## Finding the pressure that gives CdTe (zinc blende) a desired minimum direct gap

Using Quantum ESPRESSO with PBE, we looked for the pressure at which CdTe (zinc blende) attains a minimum direct gap of 0.783 eV, accepting results within 0.020 eV. Runs are available at 0, 1.5, 3 and 4.5 GPa and at no other settings.

Our first calculation was done at 0 GPa. It yields 0.583 eV. Because the first run was already at a limit of the range and came out too low, the remaining choices all fall on one side. 1.5 GPa was next in line and produced 0.697 eV. From a straight line through the last pair of results, the target should be reached near 2.6 GPa. The nearest setting available to us is 3 GPa, and it yields 0.796 eV. That result lies within the tolerance, and no further runs were needed. The search took three runs in total.

All of the runs described above are summarised in the following table, in chronological order.

| pressure (GPa) | minimum direct gap (eV) |
|---|---|
| 0 | 0.583 |
| 1.5 | 0.697 |
| 3 | 0.796 |